# Which of the point defects in crystals that contain nitrogen meets a target defect formation energy

Here the question is which of 9 point defects in crystals that contain nitrogen reaches a defect formation energy of 1.813 eV, within 0.200 eV. We answer it by calculating one candidate after another with SevenNet-l3i5+D3(BJ) in SevenNet.

Previous calculations fix the outward shift of the neighbours of every candidate. The table below gathers these results.

| candidate | crystal structure | defect | mean outward shift of neighbours (Å) |
|---|---|---|---|
| YScInN3 | Pmmm | Sc vacancy, cell of 23 atoms | 0.2 |
| Ge3N4 | I-43d | N vacancy, cell of 27 atoms | -0.2 |
| Sc2Al3InN6 | Cm | In-on-Al antisite (site 2 of 3), cell of 36 atoms | 0.1 |
| HfSiGe4N8 | C2/m | Ge vacancy (6-fold site), cell of 27 atoms | 0.3 |
| ScAl2N3 | Cm | Al-on-Sc antisite (site 2 of 2), cell of 36 atoms | -0.2 |
| Sc2AlInN4 | R-3m | Sc vacancy, cell of 31 atoms | 0.1 |
| AlGaIn3N5 | R3m | In vacancy (site 2 of 3), cell of 29 atoms | 0.0 |
| SiGeSnN4 | Cc | N vacancy (site 2 of 4), cell of 27 atoms | -0.1 |
| YSc3InN5 | Imm2 | Sc vacancy (site 3 of 3), cell of 29 atoms | 0.2 |

Earlier results indicate that, within point defects in crystals that contain nitrogen, the defect formation energy is mostly higher where the outward shift of the neighbours is larger. This trend guides the selection. We begin with the Sc vacancy in Sc2AlInN4 and obtain 7.250 eV. To bring the result down, the next candidate is the N vacancy in Ge3N4, whose outward shift of the neighbours of -0.2 Å is smaller. It gives 1.961 eV. This matches the target of 1.813 eV, and the search stops after two runs.